**Mean nearest-neighbour distance of ScAl2InN4 (Imma) as a function of share of Al replaced by Ga**

Which share of Al replaced by Ga gives ScAl2InN4 (Imma) a mean nearest-neighbour distance of 2.1387 Å, to within 0.0020 Å? Calculations with PET-MAD-S 1.6 in UPET are used to find out. Consider only 0, 25, 50, 75 and 100 %, since runs at any other setting are not possible here.

Start with 0 %. The result is 2.1096 Å. At the outermost setting the value is too low. The remaining candidates all lie on one side, and the next is 25 %. This run gives 2.1178 Å. The line through the two most recent results meets the target at roughly 89 %. Rounded to an available setting, this is 100 %, giving 2.1586 Å. Drawing a straight line through the last two results puts the target near 63 %. The closest setting available is 75 %. It gives 2.1374 Å. The result is within the tolerance of the target value, so no further run is needed. The search took four runs.